## Searching crystals of space group P4/mmm for a target maximum zone-centre phonon frequency without LO shift

Below, 15 crystals of space group P4/mmm are examined one at a time until one has a maximum zone-centre phonon frequency without LO shift within 20.00 cm⁻¹ of 590.91 cm⁻¹. Each maximum zone-centre phonon frequency without LO shift is calculated with AM05 in SIESTA 5.4.2.

The following table lists the known mean atomic mass of each candidate.

| candidate | mean atomic mass (u) |
|---|---|
| ZnCdCu2O4 | 46.11 |
| NaLiSc2Te4 | 78.78 |
| MgIn | 69.56 |
| TaNbC2 | 74.47 |
| KBaI2Br | 102.03 |
| LiCdAg6 | 95.82 |
| NiCu2Ag | 73.41 |
| KGeI2Br | 89.09 |
| HfWO4 | 71.05 |
| CuPbO2 | 75.69 |
| CdCuO2 | 51.99 |
| NiPt | 126.89 |
| CaSn2PbO6 | 58.07 |
| ScAlN2 | 24.99 |
| LaLuN2 | 85.47 |

For crystals of space group P4/mmm, earlier results suggest that a higher mean atomic mass usually comes with a lower maximum zone-centre phonon frequency without LO shift, and the search follows this.

Starting with MgIn, we obtain 214.10 cm⁻¹. Since the value falls short of the target, ScAlN2 was taken next because of its lower mean atomic mass of 24.99 u. The result is 635.33 cm⁻¹. The value is too high, which points to a higher mean atomic mass. The next choice, CdCuO2 at 51.99 u, yields 596.31 cm⁻¹. So this is the crystal that was looked for, and no further candidates need to be checked.